We look for the thickness of a film with (001) faces that brings the net spin moment per atom of FeGe (P2_13) to 0.650 μB, to within 0.010 μB, calculating with PBEsol in the unnamed code. Calculations were possible only at 4.6, 6.9, 9.2 and 11.5 Å.

The search begins at 4.6 Å, with a result of 1.020 μB. Because the starting setting was already at the edge of the range, a result that is too high leaves the search with only one direction to move in. Trying 9.2 Å next gives 0.682 μB. The direction was right, the step too small. At 11.5 Å, further on, the result is 0.655 μB. With this result inside the tolerance, we can stop the search.